Sheets that contain sulfur: picking a crystal by its electron affinity

Among 12 sheets that contain sulfur, you look for an electron affinity of 5.11 eV, with a tolerance of 0.08 eV. The calculations run one by one in SIESTA 5.4.2 with LDA.

The table below lists the band gap of each candidate, taken from earlier calculations.

| candidate | form | band gap (eV) |
|---|---|---|
| ZrS2 | 3 layers | 0.76 |
| As2S3 | single layer | 1.01 |
| Sc2Ge2S5 | single layer | 0.90 |
| Ga3Se2S | single layer | 2.34 |
| Ga2SeS | single layer | 2.40 |
| ZrHfS4 | 4 layers | 0.72 |
| Ge2SeS | single layer | 1.06 |
| PdPtS4 | single layer | 1.15 |
| PtSeS | single layer | 1.38 |
| HfS3 | 2 layers | 0.79 |
| W2Se3S | 2 layers | 1.33 |
| MoS2 | turned 180°, S over Mo | 1.13 |

We pick candidates with a simple rule that holds for sheets that contain sulfur: a larger band gap usually comes with a smaller electron affinity.

You start with ZrHfS4, which gives 5.64 eV. The value is too high. Next is MoS2, whose band gap of 1.13 eV is larger, and the result is 4.50 eV. A straight line through the last two results puts the target at a band gap of about 0.91 eV. Of the candidates left, Sc2Ge2S5 comes nearest with 0.90 eV, and it gives 5.14 eV. The value is close enough to 5.11 eV, so this crystal is the answer.